In this exercise, the mean nearest-neighbour distance of 12 crystals that contain indium is calculated candidate by candidate with PBEsol in VASP, until one is found at 2.53 Å within 0.03 Å.

The table below gives the mean atomic mass of every candidate, which is known beforehand.

| candidate | structure | mean atomic mass (u) |
|---|---|---|
| Al3InAu2 | Fmm2 | 98.3 |
| InCuSiO4 | I2_12_12_1 | 38.6 |
| Sc2AlIn5 | I4/mmm | 86.4 |
| TiAlInP3 | P3m1 | 47.1 |
| Ga3InSbAs2P | Pm | 78.3 |
| InCo2Sb | C2/m | 88.6 |
| In3Au3Sb2N2 | P4mm | 120.7 |
| InPbO2 | P4/mmm | 88.5 |
| MgZn4In3Pt4 | Pmm2 | 117.6 |
| Al5InAg6O12 | P-31m | 45.4 |
| InCuO | P4_322 | 64.8 |
| LiIn5Te8 | C2 | 114.4 |

The choice is guided by a tendency seen in earlier results for crystals that contain indium: a higher mean atomic mass mostly goes with a larger mean nearest-neighbour distance.

Starting with LiIn5Te8, we obtain 2.77 Å. As the result is too high, we proceed to Al3InAu2, whose mean atomic mass of 98.3 u is lower. The calculation gives 2.70 Å. Assuming a straight-line relation between the last two results, we arrive at a mean atomic mass of about 59.2 u. Taking InCuO, at 64.8 u the nearest remaining, we find 1.99 Å. Joining the last two results by a straight line, we expect the target at a mean atomic mass of roughly 90.3 u. Among the candidates left, InCo2Sb (88.6 u) is nearest, and its result is 2.53 Å. This crystal is therefore the one sought, and the search ends here.